## A search over the share of Ag replaced by Cd for the density of InAg3 (Cu3Au type)

This section determines the share of Ag replaced by Cd for which InAg3 (Cu3Au type) attains a density of 8.07 g/cm³, to within 0.07 g/cm³, using SevenNet-0 calculations in SevenNet. Only the settings 0, 16.7, 50 and 83.3 % are available for the runs.

The search begins at 0 %, where the result is 9.56 g/cm³. With the first run at an extreme setting and its value too high, all remaining choices lay on one side. Of these, 16.7 % was taken next. Its result was 9.39 g/cm³. The last step went in the right direction but not far enough, so the next run is made further on, at 50 %. It gives 8.88 g/cm³. This moved towards the target without reaching it. Continuing in the same direction, a run at 83.3 % gives 8.10 g/cm³. This is close enough to the target to end the search, which took four runs in total.